## Screening of crystals that contain aluminium for a target value of band gap

Among 11 crystals that contain aluminium, a crystal with a band gap of 1.812 eV ± 0.200 eV is sought. Candidates are calculated one after another using VASP 6.6.1 at the TASK level. Prior to these calculations, the structures had been relaxed using r2SCAN. The candidates and their previously known mean atomic masses are as follows.

```
candidate          mean atomic mass (u)
AlGa3As2N2 (Cmm2)                 51.75
AlGa3O6 (R3)                      33.21
GaAlN2 (I-42d)                    31.18
AlGa4In3P8 (Pm)                   56.13
AlPS4 (I-4)                       31.03
AlCdSbS (R3m)                     73.30
AlGaAg2O4 (P-3m1)                 47.06
AlIn5As2P4 (P3m1)                 72.90
AlIn2AsP2 (P3m1)                  65.58
MnAlSbS (R3m)                     58.94
VAlMoGe3 (Cm)                     65.29
```

The choice of candidates is guided by earlier results for crystals that contain aluminium, in which a higher mean atomic mass mostly goes with a smaller band gap.

The search begins with MnAlSbS, giving 1.461 eV. To bring the value up, the next pick had a lower mean atomic mass. It was AlGa4In3P8, whose mean atomic mass was 56.13 u, and the result was 1.842 eV. With this result inside the tolerance, the search among the crystals was concluded after two runs.